Candidates from crystals of two elements for a given elastic constant C33

Question: which of 12 crystals of two elements has an elastic constant C33 of 47 GPa, within 10 GPa? The elastic constant C33 is calculated for one candidate at a time, with MACE-MPA-0+D3(BJ) in MACE 0.3.16.

Known mean nearest-neighbour distance values for the candidates, from earlier calculations:

| candidate | mean nearest-neighbour distance (Å) |
|---|---|
| InSe (P-6m2) | 2.6603 |
| SiO2 (R32) | 1.6263 |
| ZrSe2 (CdI2 type) | 2.6913 |
| InN (wurtzite) | 2.1717 |
| SnS2 (P4_2/nmc) | 2.4232 |
| ZnS (wurtzite) | 2.3322 |
| Lu2O3 (R-3c) | 2.1685 |
| WS2 (R3m) | 2.4091 |
| GaAs (wurtzite) | 2.4594 |
| WSe2 (R3m) | 2.5391 |
| NbAs (I4_1md) | 2.5906 |
| BP (wurtzite) | 1.9499 |

Guide for the choice: in earlier results for crystals of two elements, a larger mean nearest-neighbour distance mostly comes with a lower elastic constant C33.

Run 1 is InN. Result: 192 GPa. The result is above target. Next comes NbAs, whose mean nearest-neighbour distance is larger at 2.5906 Å, and it gives 281 GPa. Contrary to the guide, NbAs gives a result further from the target. The search goes on with the mean nearest-neighbour distance as a rough pointer only. To bring the value down, ZrSe2 is chosen (mean nearest-neighbour distance 2.6913 Å, larger). Result: 41 GPa. Match found. The search ends with this crystal.